For MnFeNi2 (Pmmm), the density depends on the biaxial strain in the (100) plane. The aim is to find the setting that gives 8.274 g/cm³ within a tolerance of 0.020 g/cm³, and PET-OMat-S calculations in UPET are used for this. The settings at which a calculation may be performed are restricted to -2, -1, 0, +1 and +2 %.

A starting value of 8.188 g/cm³ is obtained at -1 %. The next setting is fixed by the observation that stretching a crystal usually lowers its density. As the present value is too low, the run is made at -2 %. It gives 8.285 g/cm³. The required value, 8.274 g/cm³, is reproduced within the tolerance, and the search is concluded.